## Finding the biaxial strain in the (0001) plane that gives Ga3InSe3S (P3m1) a chosen in-plane stress

For Ga3InSe3S (P3m1), we look for the biaxial strain in the (0001) plane that gives an in-plane stress of −1.359 GPa within 0.200 GPa. The in-plane stress is calculated with r2SCAN+rVV10, using the unnamed plane-wave code. Only the following settings can be used in a run: -2, -1, +1 and +2 %.

The first setting tried is −2 %, which gives −2.554 GPa. At this point the result is too low. It is known that more stretching needs more tensile stress. Applying this, the next setting is −1 %, and the run gives −1.223 GPa. This lies within the tolerance around the target, and the search is complete after two runs. An interpolation between the runs places exactly −1.359 GPa at about −1.10 %.